# Data on BaSrHf2O6 (P4/mmm): density versus pressure

Calculations with r2SCAN in VASP were used to determine at which pressure the density of BaSrHf2O6 (P4/mmm) comes to 8.21 g/cm³, within 0.02 g/cm³. Runs are available at 0, 3, 6 and 9 GPa and at no other settings, which means the setting in question can only be one of these.

Starting at 0 GPa, the calculation gives 7.96 g/cm³. It is known that pressure raises the density. With the current value too low, this pointed the search toward 3 GPa, and the run there gave 8.10 g/cm³.

From a straight line through the last two runs, the target should be reached at about 5.4 GPa. The next run is therefore made at 6 GPa, the nearest setting available, and gives 8.22 g/cm³. This lies within the tolerance, so the search ends here after three runs.